At which biaxial strain in the (0001) plane the strain normal to the plane of Al2GaInO6 (R3) reaches -1.28 %, within 0.10 %, is determined below by a series of PBE calculations in VASP. The available runs are restricted to the settings -2, -1, +1 and +2 %.

Starting at +1 %, the calculation returns -0.62 %.

It is known that a crystal that is stretched in a plane usually gets thinner across it. With the present value too high, the appropriate next setting is +2 %, and it gives -1.22 %. With this result the target of -1.28 % is met within the tolerance, and the search ends.